### Tuning the volume per atom of Zn6Te5Se (P3m1) by strain along [1-100] under uniaxial stress

This search seeks the strain along [1-100] under uniaxial stress for which Zn6Te5Se (P3m1) has a volume per atom of 26.799 Å³, with a tolerance of 0.020 Å³. Each run is a PBEsol calculation performed in VASP 6.6.1. Calculations are available only at the following settings: -2, -1, 0, +1 and +2 %.

Starting at 0 %, one obtains 27.029 Å³. So far the value is too high. It is known that stretching a crystal usually gives it more volume. The search therefore moves to -2 %, and the result is 26.793 Å³.

This agrees with the target of 26.799 Å³ within the tolerance, and the search ends after two runs. Interpolating between the calculated points, the setting for exactly 26.799 Å³ is estimated at about -1.95 %.